Search among 17 films with (110) faces that contain selenium for an ionisation energy of 6.087 eV, within 0.080 eV. Each candidate is calculated separately with HSE06@PBE, using GPAW 26.7.0. The crystal structures had been relaxed with PBEsol beforehand. For each candidate, the band gap is already available from previous calculations:

\begin{tabular}{lrrr}
\hline
candidate & crystal structure & film & band gap (eV) \\
\hline
Pb2SeS(110) & P4/mmm & 9.0 Å & 1.02 \\
Cd2TeSe(110) & – & 9 Å, Te at the surface & 1.95 \\
NaLiAl2Se4(110) & C222\_1 & 13.2 Å & 3.44 \\
ZrSiSeO3(110) & – & 9 Å, Se at the surface & 2.43 \\
ZnSe(110) & – & 12 Å, Se at the surface & 2.74 \\
Zn3Se2O(110) & – & 12 Å, O at the surface & 1.41 \\
Sn3TeSe3S2(110) & – & 8 Å, Te at the surface & 0.95 \\
Sn3Se3S2O(110) & – & 8 Å, O at the surface & 1.37 \\
Zn5Se3O2(110) & – & 10 Å, O at the surface & 1.37 \\
SnSe2(110) & I-42d & 10.2 Å & 1.96 \\
BeSe(110) & zinc blende & 7.3 Å & 3.43 \\
Sn7Se5S2(110) & C2/m & 8.1 Å & 1.23 \\
Pb5Te2Se3(110) & C2/m & 8.3 Å & 1.44 \\
Hg5Te3Se2(110) & – & 12 Å, Se at the surface & 0.72 \\
Cd5Se2S3(110) & – & 10 Å, Se at the surface & 2.25 \\
SrSe(110) & rock salt & 19.7 Å & 2.74 \\
GeSnTeSe(110) & P4mm & 11.8 Å & 0.84 \\
\hline
\end{tabular}

Among films with (110) faces that contain selenium, a larger band gap has mostly gone with a higher ionisation energy in earlier results. The search uses this as a guide. Hg5Te3Se2(110) is calculated first and gives 5.432 eV. The last result is too low, so the next candidate has a larger band gap: Pb5Te2Se3(110), with 1.44 eV. It gives 4.997 eV. The rule of thumb fails for Pb5Te2Se3(110), whose result moved away from the target. So the band gap is not sufficient as a guide, and the search proceeds. Since the value is below the target, we move to a larger band gap and take SrSe(110), whose band gap is 2.74 eV. The result is 4.735 eV. Against expectation, SrSe(110) moved the result away from the target. The band gap alone does not determine the outcome. The search goes on. To raise the result, NaLiAl2Se4(110) is taken next, with a larger band gap of 3.44 eV. It gives 6.118 eV. This is the crystal that was looked for. The search took four runs.